## Finding the pressure that gives SnPbO3 (cubic perovskite) a chosen mean nearest-neighbour distance

For SnPbO3 (cubic perovskite), the mean nearest-neighbour distance should reach 2.2062 Å, within 0.0020 Å. The task is to find the pressure at which this happens. Each run is a PBE calculation in VASP 6.6.1. Runs are possible only at the following settings: 0, 3, 6 and 9 GPa.

The first run, at 3 GPa, gives 2.2194 Å. So far the result is too high. Since pressure usually brings the atoms closer together, the next setting should be 9 GPa. The run with 9 GPa gives 2.1940 Å. Following a straight line through the last two points, the target lies near 6.1 GPa. The next run is therefore at 6 GPa. It gives 2.2062 Å. The result matches 2.2062 Å within the tolerance. So the search stops after three runs.

The table below lists all runs described above, in the order they were made.

```
pressure (GPa)  mean nearest-neighbour distance (Å)
3                                            2.2194
9                                            2.1940
6                                            2.2062
```